For Ru2PS2Br (P2_1), we want the biaxial strain in the (001) plane that gives a density of 6.707 g/cm³ within 0.020 g/cm³. Calculations with LDA in the unnamed code settle this. Only the settings 0, +0.75, +1.5 and +2.25 % are available for runs.

We start at 0 % and obtain 6.740 g/cm³. The current result is too high. We know that stretching a crystal usually lowers its density, so we move to +0.75 %, and the value there is 6.662 g/cm³. Neither 0 % nor +0.75 % gives a result within the tolerance, although the target of 6.707 g/cm³ lies between them and no setting lies between the two. Of these, 0 % is closest, with 6.740 g/cm³. Drawing a straight line between the two results, the target would be reached at about +0.32 %.